This brief looks among 12 crystals that contain sulfur for one with a Fermi velocity of 2.967 ×10⁵ m/s, with a tolerance of 0.200 ×10⁵ m/s. Runs use PBEsol in CP2K, one candidate at a time.

Earlier calculations give the mean nearest-neighbour distance of each candidate:

| candidate | structure | mean nearest-neighbour distance (Å) |
|---|---|---|
| WS | WC type | 2.465 |
| Ni2SeS | P3m1 | 2.182 |
| PdS | NiAs type | 2.517 |
| Ru2AsS | Pmm2 | 2.402 |
| Al2TeS | R-3m | 2.703 |
| SnS | P4_2/mmc | 2.718 |
| FeS | NiAs type | 2.277 |
| CrS | NiAs type | 2.394 |
| YS | rock salt | 2.729 |
| NbS | zinc blende | 2.365 |
| TiS | NiAs type | 2.451 |
| CdSnS2 | P4/mmm | 2.812 |

Among crystals that contain sulfur, a larger mean nearest-neighbour distance has mostly gone with a higher Fermi velocity in earlier results. This guides which candidate I try next.

1. My first run is for SnS. The Fermi velocity is 4.223 ×10⁵ m/s.
2. The result is above the target. Next is PdS, whose mean nearest-neighbour distance is smaller at 2.517 Å. It gives 3.786 ×10⁵ m/s.
3. Above the target, so the next candidate should have a smaller mean nearest-neighbour distance. TiS, at 2.451 Å, gives 2.800 ×10⁵ m/s.

TiS gives 2.800 ×10⁵ m/s, close enough to 2.967 ×10⁵ m/s. That took three runs in all.